We sought which of 14 crystals that contain cobalt has a density of states near the Fermi level of 0.362 states/eV per atom, within 0.040 states/eV per atom, calculating the density of states near the Fermi level one candidate at a time with PBEsol in SIESTA. Prior to these calculations, all structures were relaxed with LDA.

For every candidate, the mean atomic mass was available beforehand and is given below.

| candidate | mean atomic mass (u) |
|---|---|
| Ba2FeCoO6 (Fm-3m) | 48.54 |
| Ti2CoCu (P2_1/m) | 54.55 |
| MnCoNi3Pt3 (P-4m2) | 109.40 |
| CoAg (WC type) | 83.40 |
| FeCo5Pd2 (P3m1) | 70.42 |
| Al6CoCu (P-6m2) | 35.55 |
| CoNi2Si6 (Immm) | 38.31 |
| CoNi4PdPt2 (Pmmm) | 98.79 |
| FeCoPb2O6 (Fm-3m) | 62.52 |
| CoNi3Si3Ge (Pm) | 48.99 |
| MnCoNi3Pd3 (P-4m2) | 76.15 |
| TiIn2CoO6 (P-6m2) | 43.24 |
| Sr2FeCoO6 (Fm-3m) | 38.60 |
| CoPt (R-3m) | 127.01 |

Among crystals that contain cobalt, a higher mean atomic mass has mostly gone with a higher density of states near the Fermi level in earlier results, and the choice of candidates is guided by this.

A first calculation for MnCoNi3Pt3 gives 1.355 states/eV per atom. With the result above the target, we turned to Ba2FeCoO6, whose mean atomic mass of 48.54 u is lower, and found 0.461 states/eV per atom. On a linear estimate, the target should be met at a mean atomic mass near 41.80 u. TiIn2CoO6, with a mean atomic mass of 43.24 u, is the nearest of the remaining crystals and gives 0.340 states/eV per atom. Since this lies within the tolerance, this crystal is the one that was looked for, and three runs were needed in all.